This search covers 10 films that contain sulfur. The target is an ionisation energy of 5.682 eV, within 0.050 eV, calculated with PBEsol in Quantum ESPRESSO 7.5 for one candidate at a time. From earlier calculations, the candidates have the following values of band gap.

| candidate | crystal structure | film | band gap (eV) |
|---|---|---|---|
| Pb6SeS5(10-10) | P-3m1 | 7.3 Å | 0.902 |
| CuBS2(110) | I-42d | 3.5 Å | 2.107 |
| La3Ga3S2O7(100) | – | 8 Å, S at the surface | 1.751 |
| ZnCd2Hg2S5(100) | Imm2 | 4.1 Å | 1.597 |
| PbS(110) | rock salt | 16.7 Å | 0.801 |
| Pb2SeS(11-20) | R-3m | 4.2 Å | 1.635 |
| Cu2S(001) | P4_32_12 | 10.4 Å | 1.030 |
| CdPb4Te4S(11-20) | R3m | 4.4 Å | 1.220 |
| ZnSiCS(11-20) | R3m | 9.9 Å | 1.017 |
| MgS(110) | rock salt | 5.5 Å | 0.756 |

Earlier results for films that contain sulfur show that those with a larger band gap mostly have a higher ionisation energy. This guides the choice of candidates. Starting with CdPb4Te4S(11-20), the result is 4.901 eV. The result falls short of the target, so the search turns to a larger band gap. With La3Ga3S2O7(100), whose band gap is 1.751 eV, the value is 6.495 eV. The last two results, joined by a straight line, point to a band gap near 1.480 eV. The closest remaining candidate, ZnCd2Hg2S5(100) (1.597 eV), gives 5.652 eV. This crystal fulfils the requirement. No further candidates are examined.